## A search among crystals of three elements for a given band gap

The following question is considered: which of 14 crystals of three elements has a band gap of 2.008 eV, within 0.100 eV? The band gap is obtained with r2SCAN+D3(BJ)-ATM in the unnamed code, one candidate after another.

For all candidates the mean atomic mass is known in advance. The values are given in the following table.

\begin{tabular}{lr}
\hline
candidate & mean atomic mass (u) \\
\hline
AlCuTe2 (Amm2) & 86.4 \\
Ti3WO8 (Immm) & 38.0 \\
MgZn4O5 (Imm2) & 36.6 \\
Sc4InN5 (I4/m) & 36.5 \\
Al5GaP6 (P31m) & 32.5 \\
Bi3Te2O (P-3m1) & 149.7 \\
SnSiO4 (F-43m) & 35.1 \\
Ti3NbN4 (P4/mmm) & 36.6 \\
GaIn3O6 (R3) & 51.0 \\
In4SbN3 (P-43m) & 77.9 \\
ScSbTe3 (P2/m) & 109.9 \\
In5SbAs4 (Imm2) & 99.6 \\
LiAuO (I4/mmm) & 73.3 \\
HfTi3O8 (Immm) & 37.5 \\
\hline
\end{tabular}

Among crystals of three elements, earlier results indicate that the band gap is mostly smaller where the mean atomic mass is higher. The candidates are selected with this in mind.

A value of 0.000 eV results for AlCuTe2, the first candidate. A crystal with a lower mean atomic mass is needed because the last value is too low. The choice falls on Al5GaP6 (mean atomic mass 32.5 u), which gives 2.042 eV. The result lies within the tolerance of the target, so this is the crystal that was looked for, and the search is concluded after two runs.